## How the share of O replaced by S can bring LiNO3 (R-3c) to a wanted lattice parameter a

This part of the report searches for the share of O replaced by S that gives LiNO3 (R-3c) a lattice parameter a of 5.4920 Å, within 0.0600 Å, based on calculations with LDA in the unnamed plane-wave code. Only the settings 0, 50, 83.3 and 100 % were available for the runs.

At 50 %, the first calculation gives 5.1895 Å. Because the value is too low and the direction is not yet known, the next run was made at 83.3 %, and it gives 5.5040 Å. This is close enough to the target of 5.4920 Å, so the search ended after two runs. From interpolation between the runs, the setting that gives exactly 5.4920 Å is about 82.0 %.